Task: find the share of F replaced by Cl that brings the mean nearest-neighbour distance of InHF2 (P4/mmm) to 2.102 Å (tolerance 0.010 Å). Method: PBE, program: GPAW. The calculations are restricted to the settings 0, 25, 50, 75 and 100 %.

The first run, at 25 %, gives 2.052 Å. Too low, direction unknown. Second run at 50 %: 2.107 Å. The result lies within the tolerance, and the search stops here, after two runs. An exact value of 2.102 Å corresponds, by interpolation, to about 47.7 %.